The aim is to find the biaxial strain in the (0001) plane that brings the density of Si (P6_3/mmc) to 2.28 g/cm³, to within 0.01 g/cm³. Calculations use spline MEAM in LAMMPS. The available settings are 0, +1.2, +2.4 and +3.6 %, and runs are limited to these.

A first run at 0 % returns 2.32 g/cm³.

It is known that stretching a crystal usually lowers its density. As the current value is too high, the search moves to +1.2 % and obtains 2.28 g/cm³.

That is close enough to the target of 2.28 g/cm³, and the search stops here.